**Looking through films with (110) faces for the right electron affinity**

To find which of 8 films with (110) faces has an electron affinity within 0.1 eV of 3.1 eV, I calculated the candidates in turn with optB88-vdW, using SIESTA 5.4.2.

Here is the band gap for each candidate, taken from earlier calculations:

| candidate | crystal structure | film | band gap (eV) |
|---|---|---|---|
| CdSnP2(110) | I-42d | 6.3 Å | 0.57 |
| LiCl(110) | rock salt | 14.3 Å | 5.20 |
| ZrSnS4(110) | Imma | 10.3 Å | 0.92 |
| Cd3Te2S(110) | – | 14 Å, S at the surface | 0.82 |
| CdTe(110) | – | 14 Å, Te at the surface | 1.13 |
| SiC(110) | zinc blende | 9.2 Å, H-capped | 2.20 |
| Si(110) | diamond | 11.5 Å, H-capped | 1.12 |
| Cd3Te2Se(110) | – | 14 Å, Se at the surface | 0.96 |

I chose with one rule in mind: for films with (110) faces, earlier results show the band gap and the electron affinity mostly move in opposite directions, so a larger band gap points to a smaller electron affinity. For Cd3Te2S(110), my first calculation, I got 4.5 eV. Too high. Next I took SiC(110), whose band gap is larger (2.20 eV), and got 3.1 eV. So this one fits, and I did not need to look further.